This part asks at which strain along [001] under uniaxial stress the volume per atom of TiNbN2 (P4/mmm) comes to 10.18 Å³, with a tolerance of 0.01 Å³. To answer this, calculations were run with MACE-MPA-0 in MACE. It should be kept in mind that runs are possible only at -1.6, -0.8, 0, +0.8 and +1.6 %.

The search starts at 0 %, where the result is 10.28 Å³. Because stretching a crystal usually gives it more volume, and the value at this point is too high, it makes sense to move to -1.6 %. This run gave 10.18 Å³. This is within the tolerance of the target, so the search ends here.